Tuning the density of HfSeS (R3m) by strain along [1-100] under uniaxial stress

I searched for the strain along [1-100] under uniaxial stress that gave HfSeS (R3m) a density of 6.43 g/cm³ within 0.01 g/cm³, calculating each setting with PBE in GPAW. The calculations could only be run at -1, 0, +1 and +2 %.

At -1 %, the first result was 6.51 g/cm³.

The result so far was too high, and stretching a crystal usually lowers its density. That pointed to 0 % as the next setting, which gave 6.47 g/cm³.

The last two runs, joined by a straight line, pointed to about +1.0 %. The closest setting I could use was +1 %, and it gave 6.43 g/cm³.

The result was within the tolerance, which ended the search after three runs.